The question is at which pressure the volume per atom of ZrTe2 (CdI2 type) reaches 25.9 Å³, to within 0.2 Å³. Calculations with VASP 6.6.1 at the PBE+D3(BJ) level are used to answer it. Calculations are, however, available only at 0, 2, 4 and 6 GPa, so the answer must be drawn from these settings alone.

We begin at 0 GPa, which gives 28.4 Å³. 2 GPa is the setting taken next. The reasoning is straightforward: the value is at present too high, and pressure lowers the volume per atom. At 2 GPa the calculation gives 27.0 Å³. A linear estimate from the last two points places the target near 3.6 GPa, so the next run is at 4 GPa, the closest setting available. It gives 26.0 Å³. With the target met to within the tolerance, nothing further is required.